Data on GaN (wurtzite): band gap versus shear strain between [1-100] and [11-20]

The aim here is to find the shear strain between [1-100] and [11-20] at which the band gap of GaN (wurtzite) reaches 1.77 eV within 0.01 eV, using PBE+D3 calculations in CP2K. The geometries were taken from an earlier relaxation with PBEsol. Runs are available at 0, +2.25, +4.5 and +6.75 % and at no other settings, which means the setting in question can only be one of these.

A first calculation at +2.25 % yields 1.85 eV. As the result is too high and the direction of change is not yet known, the next run is placed at +6.75 %, which yields 1.68 eV. From a straight line through the last two runs, the target should be reached at about +4.4 %. The next run is therefore made at +4.5 %, the nearest setting available, and gives 1.77 eV. This satisfies the tolerance, and the search is complete.

The following table gathers these runs, ordered as they were performed.

<table>
<tr><th>strain (%)</th><th>band gap (eV)</th></tr>
<tr><td>2.25</td><td>1.85</td></tr>
<tr><td>6.75</td><td>1.68</td></tr>
<tr><td>4.5</td><td>1.77</td></tr>
</table>